The question here is at which pressure the mean nearest-neighbour distance of SiSnC3 (R3m) reaches 1.8302 Å, within 0.0010 Å. I answer it with calculations using LDA in VASP 6.6.1. The calculations can be set up at 0, 4, 8 and 12 GPa, and at no other settings.

At 0 GPa the result is 1.8483 Å. The value so far is too high. Since pressure usually brings the atoms closer together, the next run moves to 8 GPa, which gives 1.8295 Å. This lies within the tolerance of the target, so the search ends here.